Search among crystals that contain lead for a target formation energy

This memo sets out a search among 9 crystals that contain lead for a formation energy of -2.5306 eV/atom within 0.1000 eV/atom, calculating one candidate at a time with MACE-MPA-0 in MACE. The table below lists the volume per atom of every candidate, as obtained in earlier calculations.

```json
[
  {"candidate": "Pb6O", "structure": "P-31c", "volume per atom (Å³)": 27.778},
  {"candidate": "HfTiPb2O6", "structure": "Fm-3m", "volume per atom (Å³)": 13.421},
  {"candidate": "HgRu4Pb", "structure": "P-6m2", "volume per atom (Å³)": 16.459},
  {"candidate": "Au2PbP2", "structure": "Cmcm", "volume per atom (Å³)": 21.716},
  {"candidate": "Pb2TeS5", "structure": "C2/c", "volume per atom (Å³)": 25.738},
  {"candidate": "Ba2Ti3PbO9", "structure": "P3m1", "volume per atom (Å³)": 13.296},
  {"candidate": "Nb2Pb4O9", "structure": "P-3m1", "volume per atom (Å³)": 16.573},
  {"candidate": "BaSrHfPbO6", "structure": "Pmmm", "volume per atom (Å³)": 15.255},
  {"candidate": "SiPb6O8", "structure": "F-43m", "volume per atom (Å³)": 21.048}
]
```

Past results for crystals that contain lead suggest that a larger volume per atom mostly means a higher formation energy, and this is used to guide the search.

Starting with Pb6O, the formation energy comes out at -0.1771 eV/atom. Since the value is too high, the search moves to a smaller volume per atom and takes HgRu4Pb (16.459 Å³), which yields 0.7364 eV/atom. Contrary to the rule of thumb, HgRu4Pb took the value further from the target, which shows that more than the volume per atom is involved. Being too high, this points towards a smaller volume per atom. The candidate Ba2Ti3PbO9, with a volume per atom of 13.296 Å³, gives -2.9768 eV/atom. The last two results, joined by a straight line, point to a volume per atom of about 13.676 Å³. HfTiPb2O6, with 13.421 Å³, is the closest remaining candidate and gives -2.5718 eV/atom. This is the crystal sought, and the search ends after four runs.